We look for the biaxial strain in the (0001) plane that brings the effective hole mass of HfSnSe3S (P3m1) to 0.305 mₑ, to within 0.004 mₑ, with r2SCAN+D3(BJ) calculations run in GPAW 26.7.0. The available settings are -2, -1, 0, +1 and +2 %, and no others.

Starting point: −1 %, giving 0.286 mₑ. The value is too low, and with only one run the direction is open, so a second run is made at 0 %. Result: 0.296 mₑ.

A straight line through the last two runs reaches the target near +0.9 %. The nearest available setting is +1 %, which gives 0.305 mₑ. The result is close enough to 0.305 mₑ, and the search ends here.